The task was to identify which of 11 crystals that contain gallium has a minimum direct gap of 2.69 eV within 0.10 eV. The minimum direct gap was computed successively for individual candidates with r2SCAN+SOC in the unnamed code. Below, each candidate is listed together with its known mean atomic mass.

```
candidate	structure	mean atomic mass (u)
Ga3InN4	P3m1	47.5
GaAlAs2	P3m1	61.6
GaAuS2	I-42d	82.7
AlGa3Sb3P	Pmm2	79.1
AlGa3As3P	Pmm2	61.5
K2GaBO4	F-43m	27.8
GaCuS2	I-42d	49.3
GaAs	zinc blende	72.3
YGa2N3	P2_1/m	45.1
Ga2O3	R3m	37.5
GaAlN2	P4/mmm	31.2
```

Earlier results establish a tendency within crystals that contain gallium: those with a higher mean atomic mass mostly have a smaller minimum direct gap. The candidates were chosen with this in mind.

We began with GaAlN2, for which the minimum direct gap is 2.91 eV.

To lower the result, we selected a crystal with a higher mean atomic mass: YGa2N3, at 45.1 u. Its calculation yields 1.56 eV.

Linear estimation from the two most recent results points to a mean atomic mass of about 33.5 u. Among the remaining crystals, Ga2O3, with 37.5 u, is closest and gave 2.70 eV.

This crystal thus satisfies the target of 2.69 eV within the tolerance and is the one sought.